For AlB3PN3 (Pmm2), the question was at which pressure its lattice parameter a would equal 2.7957 Å, within 0.0008 Å. It was answered with PBE+D3(BJ) calculations run in ABINIT. Runs were possible only at 0, 1.5, 3 and 4.5 GPa.

The first calculation was done at 3 GPa and gave 2.7848 Å.

The value so far was too low. Since pressure usually shortens the lattice parameters, the next run used 1.5 GPa, which gave 2.7901 Å.

The straight line through the two latest points met the target at about -0.1 GPa. At 0 GPa, the nearest available setting, the result was 2.7956 Å.

Since this lay within the tolerance, the search was complete.